Exercise: which of 9 crystals that contain aluminium has a band gap of 1.0 eV, within 0.1 eV? The band gap is calculated with PBE+D4 in CP2K, one candidate at a time. We already know the formation energy of every candidate from earlier calculations. The values are as follows.

```
candidate,structure,formation energy (eV/atom)
Al3AsP2,I-4m2,-0.55
AlIn2AsN2,P3m1,-0.14
Al3GaInSb5,Cm,-0.09
Al2AsP,P-4m2,-0.51
AlGa2In3P6,P31m,-0.31
CaAlCuAs2,Pmmm,-0.06
AlGa2Sb3,P6_3mc,-0.09
Al2In2SbAs2N,Pmm2,-0.14
Al2SbAs,Pmn2_1,-0.25
```

Among crystals that contain aluminium, a higher formation energy mostly goes with a smaller band gap. This is known from earlier results, and it guides our choice.

First we calculate AlGa2Sb3. This gives 0.2 eV. This is too low. So we pick a crystal with a lower formation energy: AlGa2In3P6, with −0.31 eV/atom. It gives 1.0 eV. This crystal is the one we were looking for.